### Candidate search for a given surface energy among films with (010) faces

Target: a surface energy of 1.358 J/m², within 0.080 J/m², among 13 films with (010) faces. Candidates are calculated one at a time with PET-MAD-S 1.6+D3(BJ) in UPET 0.3.1.

Previously calculated mean nearest-neighbour distances of the candidates are as follows.

| candidate | crystal structure | film | mean nearest-neighbour distance (Å) |
|---|---|---|---|
| Li5AlO4(010) | Pmmn | 6.4 Å | 1.80 |
| ZnCd2Te3(010) | Imm2 | 6.7 Å | 2.69 |
| Ba2LaNbO6(010) | C2/m | 12.3 Å | 2.15 |
| Al2Ga3InSb6(010) | Cm | 6.6 Å | 2.65 |
| SrF2(010) | Pnma | 5.7 Å | 2.36 |
| ScInN2(010) | Pna2_1 | 10.6 Å | 2.08 |
| CaF2(010) | Pnma | 5.5 Å | 2.20 |
| MgCd3O4(010) | Amm2 | 4.3 Å | 2.03 |
| Cd5HgS6(010) | Cm | 12.6 Å | 2.49 |
| YSc2InN4(010) | C2/m | 4.9 Å | 2.15 |
| GaIn4As5(010) | Imm2 | 10.8 Å | 2.56 |
| CaC2(010) | C2/c | 8.2 Å | 1.67 |
| Sr3P4(010) | Fdd2 | 8.6 Å | 2.58 |

Guide for the choice: in earlier results on films with (010) faces, those with a larger mean nearest-neighbour distance mostly had a lower surface energy.

1. CaF2(010) is calculated first: 0.902 J/m².
2. Below target. ScInN2(010), whose mean nearest-neighbour distance is smaller at 2.08 Å, gives 1.821 J/m².
3. A candidate with a larger mean nearest-neighbour distance should bring the value down. The next one is Ba2LaNbO6(010), whose mean nearest-neighbour distance is 2.15 Å, and it gives 1.297 J/m².

With a target of 1.358 J/m², this crystal meets the criterion, and no further crystals are needed.